At what biaxial strain in the (0001) plane would the in-plane stress of Ni2BiAs (P-6m2) reach -1.3 GPa, within 0.2 GPa? Calculations with PBEsol in GPAW were used to find out. Only a fixed set of settings was available for the simulations: -1.5, -0.75, +0.75 and +1.5 %.

The initial run was made at +0.75 % and gave 0.8 GPa.
With the current value too high, the search drew on a basic fact: more stretching needs more tensile stress. Following it, the next run was made at -0.75 % and gave -0.8 GPa.
According to a linear estimate from the last two points, the target lay at about -1.22 %. The run at -1.5 %, the nearest setting, gave -1.6 GPa.
Although -1.3 GPa fell between the values for -1.5 % and -0.75 %, neither was within the tolerance, and no setting lay between them. -1.5 % was the closer, giving -1.6 GPa. A straight-line estimate between the pair placed the target at about -1.22 %.